Using PBE in VASP 6.6.1, we vary the pressure for TaNb2VN4 (R3m) until its mean nearest-neighbour distance comes to 2.1527 Å, within 0.0005 Å. Only the settings 0, 1.5, 3 and 4.5 GPa are available for runs.

The search begins with a run at 0 GPa, which gives 2.1597 Å. Because pressure usually brings the atoms closer together, a value that is too high calls for 3 GPa next. This run gives 2.1527 Å. That is within the tolerance, which ends the search after two runs.